Finding a target volume per atom among crystals that contain titanium

Using VASP 6.6.1 with PBE+D3(BJ), candidates from 12 crystals that contain titanium are calculated one by one until one has a volume per atom of 10.7 Å³ within 0.3 Å³.

Listed below: the known mean atomic mass of all candidates.

| candidate | structure | mean atomic mass (u) |
|---|---|---|
| Ti3ReS8 | P-6m2 | 48.86 |
| TiMo3SeS7 | P3m1 | 53.26 |
| TiVMo2Te8 | Pm | 109.29 |
| TiIrBr6 | C2 | 89.94 |
| TiSnP2I2 | Pm | 80.39 |
| Ti2SeS2 | P-3m1 | 47.77 |
| ZrHfTi2O8 | Pmm2 | 41.12 |
| HfTiSe2S2 | Pm | 74.74 |
| TiS2 | P-3m1 | 37.33 |
| Ti2Sn2SeS7 | Cm | 53.05 |
| TiNbW2Se8 | P3m1 | 95.02 |
| HfTiBrN2Cl | Pm | 61.62 |

Earlier results for crystals that contain titanium show that those with a higher mean atomic mass mostly have a larger volume per atom. This guides the choice.

With HfTiSe2S2 as the starting point, the result is 21.1 Å³.

With the value too high, ZrHfTi2O8 is tried next for its lower mean atomic mass of 41.12 u. Result: 10.5 Å³.

That matches the target of 10.7 Å³, so this is the crystal the search was looking for. Total: two runs.